The biaxial strain in the (0001) plane is varied until the calculated band gap of Al3GaO6 (R-3) comes within 0.04 eV of 5.00 eV. All runs use PBEsol in VASP. Runs are restricted to the settings -2, -1, 0, +1 and +2 %.

Starting at 0 %, the calculation gives 4.82 eV.

Since the value is too low and its dependence on the setting is not yet known, a further run is made at -2 %. It gives 5.11 eV.

Drawing a straight line through the two latest results gives about -1.2 % for the target. The run is made at -1 %, the nearest available setting, and yields 4.98 eV.

As this is within the tolerance of the target value, no further runs were made. The search required three runs.